This section looks for a maximum zone-centre phonon frequency without LO shift of 129 cm⁻¹, to within 4 cm⁻¹, among 9 crystals that contain zinc. The maximum zone-centre phonon frequency without LO shift of each candidate is computed separately with PET-OMAD-S in UPET 0.3.1.

The following table gives each candidate with its mean nearest-neighbour distance, taken from earlier calculations.

| candidate | structure | mean nearest-neighbour distance (Å) |
|---|---|---|
| ZnCd3SeS3 | R3m | 2.423 |
| HfZnCu2Se4 | I-4 | 2.418 |
| CaZn2P2 | P-3m1 | 2.504 |
| ZnCdAsCl | R3m | 2.502 |
| ZnSnTe2 | I4/mcm | 3.058 |
| ZnCd6Te6Se | Cm | 2.713 |
| ZnHg3Se4 | P3m1 | 2.573 |
| Zn2Pb2Te3S | Pm | 2.638 |
| ZnCd4Se3S2 | Imm2 | 2.480 |

The choice is guided by earlier results for crystals that contain zinc, in which a larger mean nearest-neighbour distance mostly coincides with a lower maximum zone-centre phonon frequency without LO shift.

We start with ZnCd6Te6Se, which gives 180 cm⁻¹.

This is too high, so a crystal with a larger mean nearest-neighbour distance is next: ZnSnTe2, with a mean nearest-neighbour distance of 3.058 Å. It gives 128 cm⁻¹.

This result lies within the tolerance, so this crystal is the one looked for.